Solution: a crystal among crystals with the half-Heusler structure that contain platinum with a set mean nearest-neighbour distance

Among 11 crystals with the half-Heusler structure that contain platinum, we look for one with a mean nearest-neighbour distance within 0.0200 Å of 2.4546 Å. Calculations with PBE in VASP are run for one candidate at a time. Below, each candidate is listed with its mean atomic mass, which is known beforehand.

```
candidate	mean atomic mass (u)
MnPtSb	123.93
NiPtSi	93.95
AlInPt	112.29
GdPtBi	187.10
LuPtSb	163.94
MnPtSn	122.91
CuPtIr	150.28
CdPtPb	171.56
ErPtBi	190.44
CoCuPt	105.85
GaCuPt	109.45
```

Earlier results for crystals with the half-Heusler structure that contain platinum show that those with a higher mean atomic mass mostly have a larger mean nearest-neighbour distance. This guides the choice. We begin with MnPtSb. Its mean nearest-neighbour distance comes out as 2.6971 Å. This is too high, so the next candidate should have a lower mean atomic mass: NiPtSi, with 93.95 u. It gives 2.4310 Å. The linear estimate from the last two results is a mean atomic mass of about 96.61 u. Of the crystals left, CoCuPt, at 105.85 u, is nearest, and it gives 2.4467 Å. Its value matches the target of 2.4546 Å within the tolerance, and the search stops after three runs.